Finding the thickness of a hydrogen-capped film with (100) faces that gives Ge (P4_32_12) a chosen ionisation energy

Our goal: tune the thickness of a hydrogen-capped film with (100) faces until the ionisation energy of Ge (P4_32_12) comes to 4.872 eV, to within 0.010 eV. Each run is a PBEsol calculation done in GPAW. The settings we can run are 5.9, 8.9, 11.9 and 14.8 Å, and those are the only ones available to us.

At 11.9 Å, our first calculation comes out at 4.917 eV.

The value is above the target, and one point doesn't show us the direction. A second run at 14.8 Å gives 4.866 eV. That falls within the tolerance, so we are done.